# Finding the biaxial strain in the (110) plane that gives La2Ti3ZnO10 (I-4m2) a target band gap

The goal is the biaxial strain in the (110) plane that brings the band gap of La2Ti3ZnO10 (I-4m2) to 2.02 eV, within 0.01 eV. We calculate with PBE in CP2K 2026.2. Runs exist only at the following settings: -0.8, 0, +0.8 and +1.6 %.

The search begins at 0 %, which gives 2.05 eV.

The value lies above the target. A single run cannot tell the direction, so we try +1.6 % next and obtain 1.98 eV.

A straight line through the two latest runs hits the target at roughly +0.69 %. At +0.8 %, the nearest available setting, the result is 2.02 eV.

This value falls within the tolerance of the target, so the search ends here after three runs.